# The lattice parameter a of crystals of space group I4/mcm that contain oxygen and a search for a target value

The task is to find, among 11 crystals of space group I4/mcm that contain oxygen, a crystal whose lattice parameter a is 5.840 Å to within 0.020 Å. I run SevenNet-0+D3(BJ) calculations in SevenNet for one candidate after another.

The table below gives the mean atomic mass of each candidate, which is known in advance.

| candidate | mean atomic mass (u) |
|---|---|
| SrSnO3 | 51 |
| AlBiO3 | 57 |
| SrZrO3 | 45 |
| ScAlO3 | 24 |
| SrHfO3 | 63 |
| SrTiO3 | 37 |
| AlInO3 | 38 |
| LaLuO3 | 72 |
| LaAlO3 | 43 |
| LaScO3 | 46 |
| YAlO3 | 33 |

Among crystals of space group I4/mcm that contain oxygen, a higher mean atomic mass mostly goes with a larger lattice parameter a, as earlier results show. This tells me which candidate to try.

My first calculation is for AlInO3, and it gives 5.341 Å. That is too low, so I turn to a crystal with a higher mean atomic mass: SrHfO3, whose mean atomic mass is 63 u. It gives 5.741 Å. The linear estimate from the last two results is a mean atomic mass of about 69 u. Among the remaining crystals, LaLuO3 with 72 u is nearest, and its result is 5.840 Å. That matches the target of 5.840 Å, and I stop after three runs.